To locate the biaxial strain in the (100) plane that brings the volume per atom of BeO (P4_2/mnm) to 7.25 Å³ (tolerance 0.01 Å³), we carried out a series of PBEsol calculations with VASP 6.6.1. Calculations are available only at the following settings: 0, +1, +2 and +3 %.

The first run, at 0 %, gives 7.16 Å³.

Because stretching a crystal usually gives it more volume, a value that is too low indicates on which side the target lies. The next run was therefore made at +2 % and yielded 7.34 Å³.

From a linear estimate based on the last two runs, the target should be reached near +1.0 %. The run at +1 %, the nearest available setting, gives 7.25 Å³.

With the target of 7.25 Å³ reproduced within the tolerance, the search is complete.